The search covers 9 crystals of space group Cmm2 that contain cobalt. Its aim is a formation energy of 0.013 eV/atom, within 0.002 eV/atom. Each step is one calculation with PBE in VASP.

Each candidate has a mean nearest-neighbour distance from earlier calculations. These values are collected in the table.

\begin{tabular}{lr}
\hline
candidate & mean nearest-neighbour distance (Å) \\
\hline
Co7Ru & 2.4791 \\
MnFe2Co8Ni & 2.4630 \\
MnCoF4 & 2.0632 \\
MnFeCo2 & 2.4409 \\
MnFe4Co3 & 2.4485 \\
MnCo7 & 2.4646 \\
FeCo7 & 2.4698 \\
Fe8Co5Pd3 & 2.4438 \\
Co7Cu & 2.4726 \\
\hline
\end{tabular}

The choice of candidate follows a rule for crystals of space group Cmm2 that contain cobalt. In earlier results, a larger mean nearest-neighbour distance mostly came with a higher formation energy.

The search starts with MnCoF4. The result is -2.054 eV/atom.

The value is too low. The search moves to a larger mean nearest-neighbour distance. For MnFe2Co8Ni, with 2.4630 Å, the result is 0.040 eV/atom.

The target is lower. Hence MnFe4Co3 is tried, whose mean nearest-neighbour distance is smaller at 2.4485 Å. Its value is 0.025 eV/atom.

The value is too high. The search moves to a smaller mean nearest-neighbour distance. For Fe8Co5Pd3, with 2.4438 Å, the result is 0.013 eV/atom.

With this result the search is complete after four runs. This crystal is the answer.